## Adjustment of the share of Fe replaced by Mg for a chosen density of FeO (rock salt)

At what share of Fe replaced by Mg does the density of FeO (rock salt) come to 6.15 g/cm³, within 0.10 g/cm³? Calculations with r2SCAN in VASP 6.6.1 provide the answer. Only a fixed set of settings could be run, namely 0, 25, 50, 75 and 100 %.

I began at 100 %, which gave 3.63 g/cm³.
Since the first result, taken at the outermost setting, was too low, only one direction was left to explore. The next run used 75 % and returned 4.25 g/cm³.
The direction was correct, the distance not. At 50 %, further along, the result was 4.88 g/cm³.
The change was in the right direction but too small. A run at 25 % gave 5.50 g/cm³.
Going further in the same direction, to 0 %, gave 6.14 g/cm³.
Since this value lies within the tolerance, no further runs were needed, and the search took five runs in total.